The question was which of 12 films with (11-20) faces that contain selenium had an ionisation energy of 7.131 eV, within 0.040 eV. I calculated the ionisation energy for one candidate at a time with PBE0@PBE in GPAW. Before these runs, the structures had already been relaxed with PBEsol.

For each candidate, the band gap from earlier calculations is shown in the table.

```
candidate,crystal structure,film,band gap (eV)
MgZnSeS(11-20),P3m1,4.0 Å,4.90
ZnCdSeS(11-20),P3m1,4.0 Å,4.27
Zn3SeS2(11-20),P3m1,7.7 Å,4.14
Cd2SeS(11-20),P3m1,4.2 Å,3.86
Zn3TeSeS(11-20),P3m1,8.1 Å,3.52
Zn3Hg2SeS4(11-20),–,"8 Å, Se at the surface",3.08
Cd2TeSe(11-20),P3m1,8.9 Å,2.93
ZnHgSeS(11-20),R3m,4.1 Å,3.39
Mg2Zn2SeS3(11-20),P3m1,3.9 Å,4.72
ZnSe(11-20),wurtzite,4.0 Å,4.49
TlBiTeSe(11-20),R3m,4.4 Å,2.47
MgZnSe2(11-20),R3m,6.1 Å,3.97
```

I relied on a trend seen in earlier results for films with (11-20) faces that contain selenium: a larger band gap mostly came with a higher ionisation energy.

The search began with Zn3TeSeS(11-20), for which I got 6.455 eV. That was too low, so I took a crystal with a larger band gap next: ZnSe(11-20), with a band gap of 4.49 eV. It gave 7.119 eV. That matched the target of 7.131 eV within the tolerance, which made this crystal the answer.